### Tuning the biaxial strain in the (001) plane to reach a chosen volume per atom in GeSe (Pnma)

Here is the question. At which biaxial strain in the (001) plane does the volume per atom of GeSe (Pnma) reach 23.82 Å³, within 0.04 Å³? We answer it with rev-vdW-DF2 calculations in VASP 6.6.1. There are runs at -3, -1.5, 0, +1.5 and +3 %. Those are the only settings we can use.

First try: −1.5 %. That gives 23.36 Å³. The value came out too low. What we know is that stretching a crystal usually gives it more volume. So +1.5 % is the sensible next step. It gives 23.81 Å³. This is close enough to 23.82 Å³. We are done, after two runs.